At which share of Si replaced by Ge does the volume per atom of Si (diamond) reach 20.88 Å³, within 0.10 Å³? We answer this with PET-OMAD-S calculations in UPET 0.3.1. We pick the answer from 0, 37.5, 50, 87.5 and 100 %, because those are the only settings we can run.

The first run, at 50 %, gives 21.20 Å³.

This is too high, and one run does not show which way to go, so we try 0 % next. It gives 20.05 Å³.

From the last two runs, a linear estimate gives about 36 %. The nearest setting we can use is 37.5 %, and it gives 20.90 Å³.

This meets the target of 20.88 Å³ within the tolerance, which ends the search after three runs.